Crystals of space group R-3m: screening for a given effective electron mass

Which of these 9 crystals of space group R-3m has an effective electron mass of 0.481 mₑ, within 0.010 mₑ? I calculated the effective electron mass with PBEsol in Quantum ESPRESSO, one candidate at a time.

From earlier calculations I have the band gap for every candidate:

| candidate | band gap (eV) |
|---|---|
| KLaS2 | 2.5 |
| YSc2InN4 | 0.7 |
| SrZnO2 | 2.4 |
| MgCdSe2 | 0.5 |
| Zn2Ga3InO8 | 2.0 |
| BaSrZrHfO6 | 3.4 |
| Mg2Al3GaO8 | 4.4 |
| Ba2MgB2O6 | 4.8 |
| Ca2Ga2HgO6 | 0.6 |

For crystals of space group R-3m, earlier results point to a pattern: a larger band gap usually comes with a larger effective electron mass. That is what I went by here. I began with Zn2Ga3InO8 and got 0.220 mₑ. To bring the value up I chose Ba2MgB2O6, with a larger band gap (4.8 eV). It gives 0.485 mₑ. That is close enough to 0.481 mₑ, so the search ends with this crystal.